For Nb2ZnSe6 (P4_2/mnm), the change in volume per atom should reach −7.180 %, give or take 0.300 %. The setting varied is the pressure, and each run uses MACE-MPA-0 in MACE. Runs are available only at the following settings: 2, 4, 6 and 8 GPa.

At 8 GPa, the starting point, the result is −9.039 %. The search started at one end of the range of settings. That first value was too low, so the search has to head the other way. Trying 6 GPa gives −7.325 %. That is within the tolerance of the target, so the search ends after two runs in total.